Among 9 films that contain oxygen, we searched for one with a band gap of 6.27 eV, within 0.10 eV, calculating the band gap with r2SCAN in the unnamed plane-wave code for one candidate at a time.

Earlier calculations had provided the mean nearest-neighbour distance for every candidate, as summarised in the following table.

```json
[
  {"candidate": "Sr2FeO3(001)", "crystal structure": "Immm", "film": "12.4 Å", "mean nearest-neighbour distance (Å)": 2.171},
  {"candidate": "ScTaO4(110)", "crystal structure": "P2/c", "film": "7.3 Å", "mean nearest-neighbour distance (Å)": 1.884},
  {"candidate": "Pb3O4(100)", "crystal structure": "Pbam", "film": "6.8 Å", "mean nearest-neighbour distance (Å)": 2.211},
  {"candidate": "SrTiO3(100)", "crystal structure": "I4/mcm", "film": "11.1 Å", "mean nearest-neighbour distance (Å)": 1.990},
  {"candidate": "Ba2YNbO6(110)", "crystal structure": "Fm-3m", "film": "8.9 Å", "mean nearest-neighbour distance (Å)": 2.153},
  {"candidate": "SrCaTi2O6(100)", "crystal structure": "I-42m", "film": "5.4 Å", "mean nearest-neighbour distance (Å)": 1.948},
  {"candidate": "CO2(001)", "crystal structure": "P4_12_12", "film": "12.7 Å", "mean nearest-neighbour distance (Å)": 1.339},
  {"candidate": "InCuO2(11-20)", "crystal structure": "R-3m", "film": "5.0 Å", "mean nearest-neighbour distance (Å)": 1.883},
  {"candidate": "SrO2(100)", "crystal structure": "–", "film": "10 Å, O at the surface", "mean nearest-neighbour distance (Å)": 1.820}
]
```

Candidates were chosen according to earlier findings for films that contain oxygen, in which a larger mean nearest-neighbour distance mostly accompanied a smaller band gap. The search started with SrO2(100) and obtained 2.96 eV. The result fell short of the target, so a candidate with a smaller mean nearest-neighbour distance was calculated next. For CO2(001), with 1.339 Å, the result was 6.32 eV. This value fell within the tolerance, so the crystal was accepted and the search was concluded.